Calculations with PBEsol, carried out in VASP, are used to find the pressure at which Zn3GaInO6 (R3m) has a lattice parameter a of 3.2567 Å, to within 0.0040 Å. At settings other than 0, 3, 6 and 12 GPa, no runs could be done.

The search begins at 3 GPa, where the result is 3.2738 Å.

The current result is too high, and pressure usually shortens the lattice parameters. This fixes the side on which the next setting is chosen. At 12 GPa the calculation gives 3.2231 Å.

A straight line through the last two runs reaches the target at about 6.0 GPa. The nearest available setting is 6 GPa, which gives 3.2556 Å.

This lies within the tolerance, and the search ends after three runs.